We look for the strain along [110] under uniaxial stress that gives CsRb3ICl3 (Pm-3m) a uniaxial stress of 0.14 GPa, within 0.03 GPa. Each run is a PBE calculation in VASP. Runs were possible at a fixed set of settings only. These were -2, -1, +1 and +2 %.

The first run is at +2 %. It gives 0.26 GPa.

The search tries +1 % next and gets 0.13 GPa. The reason for this choice is simple. The value was too high, and more stretching needs more tensile stress.

That meets the target of 0.14 GPa, so the search is over.